## Searching among crystals of space group P3m1 for a prescribed density

Which of 12 crystals of space group P3m1 has a density of 3.4 g/cm³, within 0.2 g/cm³, is examined here with PBEsol in CP2K 2026.2, the density being calculated for one candidate at a time.

For all candidates the mean atomic mass is available beforehand, as given below.

| candidate | mean atomic mass (u) |
|---|---|
| Pb2SbI | 165.76 |
| Ge11Pb | 83.84 |
| Si7Ge3Sn2 | 54.33 |
| ZnCd2HgTe4 | 125.15 |
| Al2InAs2P | 58.27 |
| CaGaSiH | 34.72 |
| SiGe2 | 57.78 |
| Pb2SbBr | 154.02 |
| Pb2SbCl | 142.90 |
| Ti2Cu3Ag | 65.71 |
| GaInP2 | 61.62 |
| WMoSiGe | 95.13 |

Among crystals of space group P3m1, a higher mean atomic mass has been found in earlier results to go mostly with a higher density, and the selection was guided accordingly.

For GaInP2, the first crystal calculated, the density comes out as 4.4 g/cm³. The value is too high, and CaGaSiH, having a lower mean atomic mass of 34.72 u, is therefore examined. It gives 3.5 g/cm³. This crystal meets the target within the tolerance and is thus the one being looked for.